We search for the pressure that gives BaSrZrHfO6 (P2/m) a lattice parameter c of 5.787 Å within 0.005 Å. The lattice parameter c is calculated with MACE-MPA-0+D3(BJ) in MACE. Only the settings 0, 2, 4, 6 and 8 GPa are available for calculation.

The search starts at 0 GPa, which gives 5.876 Å. The last result was too high. The relevant physical fact is that pressure usually shortens the lattice parameters. Accordingly, 4 GPa was chosen next. This run gave 5.822 Å. Drawing a straight line through the last two runs gives about 6.6 GPa. At 6 GPa, the nearest available setting, the result is 5.797 Å. The last step went the right way but not far enough. The next run, further on at 8 GPa, gives 5.773 Å. The search ends without a setting that meets the tolerance. The two neighbouring settings 6 GPa and 8 GPa bracket the target of 5.787 Å. Their results both lie outside the tolerance. The closest result is 5.797 Å, obtained with 6 GPa. Interpolating linearly between them gives about 6.8 GPa.

The following table gives every run described above, in the order of execution.

```
pressure (GPa),c (Å)
0,5.876
4,5.822
6,5.797
8,5.773
```